### Li2ZrMoO6 (R3): pressure for a specified lattice parameter a

The pressure that brings the lattice parameter a of Li2ZrMoO6 (R3) to 5.074 Å ± 0.006 Å is sought, using PET-OMAD-S in UPET. The answer must come from runs at 0, 2.5, 5 and 7.5 GPa, since these are the only settings that can be computed.

Starting at 0 GPa gives 5.156 Å.

The current value is too high, and pressure usually shortens the lattice parameters. The search therefore moves to 2.5 GPa. The result there is 5.112 Å.

A straight-line estimate gives about 4.7 GPa. The nearest setting, 5 GPa, yields 5.074 Å.

That meets the target within the tolerance. The search stops here after three runs.

Below, the runs appear in the order in which they were made, with their results.

| pressure (GPa) | a (Å) |
|---|---|
| 0 | 5.156 |
| 2.5 | 5.112 |
| 5 | 5.074 |